Here the task was to find, among 12 crystals that contain indium, a crystal with a formation energy of -0.37 eV/atom (tolerance 0.05 eV/atom). We worked through them one by one with LDA calculations in CP2K.

Earlier calculations had already given us the volume per atom of all the candidates. They are listed here.

| candidate | structure | volume per atom (Å³) |
|---|---|---|
| AlInAsP | Pmm2 | 23.496 |
| Al5InAs2N4 | Cm | 14.288 |
| YInAg2Se4 | I-4 | 27.497 |
| Sc3Ga2InN6 | C2 | 10.637 |
| InAgSe2 | P3m1 | 26.934 |
| Ga2In4Sb3As3 | P3m1 | 28.797 |
| AlGaIn2AsN3 | Pm | 15.304 |
| Ga3InCu4O8 | P-3m1 | 11.382 |
| In8Se7S | P3m1 | 27.807 |
| InAgBi2 | P-6m2 | 27.222 |
| GaIn3P4 | I-43m | 19.081 |
| GaInSbAs | R3m | 27.719 |

Earlier results for crystals that contain indium showed that those with a larger volume per atom mostly had a higher formation energy. We used that to guide the choice. We picked Ga3InCu4O8 to start with, and it came out at -1.43 eV/atom. It was too low, so we went for a crystal with a larger volume per atom. That was InAgSe2, at 26.934 Å³, and it came out at -0.29 eV/atom. To bring the value down, the next pick had a smaller volume per atom. It was AlInAsP, whose volume per atom was 23.496 Å³, and the result was -0.37 eV/atom. That result met the target, and we were done after three runs.